Locating a required electron affinity among films that contain germanium

With MS2 in GPAW, 9 films that contain germanium are calculated one at a time until an electron affinity within 0.10 eV of 4.57 eV is found. No relaxation was performed at this stage. The structures had already been relaxed with PBE. Earlier calculations give the following values of band gap for the candidates.

| candidate | crystal structure | film | band gap (eV) |
|---|---|---|---|
| Ge4H(0001) | – | 13 Å, H-capped, H at the surface | 0.45 |
| Si2Ge(100) | C2/m | 11.8 Å, H-capped | 1.43 |
| GeO2(0001) | P3_221 | 9.6 Å | 3.84 |
| Ge4F(0001) | – | 13 Å, H-capped, F at the surface | 0.35 |
| Cs2GeF6(110) | Fm-3m | 9.7 Å | 6.35 |
| TiGe2O6(001) | C2 | 17.6 Å | 4.28 |
| NaAlGe(100) | P4/nmm | 4.2 Å | 0.37 |
| Ge4Br(0001) | – | 13 Å, H-capped, Br at the surface | 0.35 |
| Ge4Cl(0001) | – | 13 Å, H-capped, Cl at the surface | 0.38 |

For films that contain germanium, previous results show that the electron affinity is mostly smaller where the band gap is larger. The next candidate is chosen with this in mind.

The first candidate is Ge4F(0001), and its electron affinity comes out at 6.78 eV. This is too high, so a crystal with a larger band gap is taken next: GeO2(0001), with 3.84 eV. It gives 4.64 eV. The crystal sought has thus been found, and the search is complete.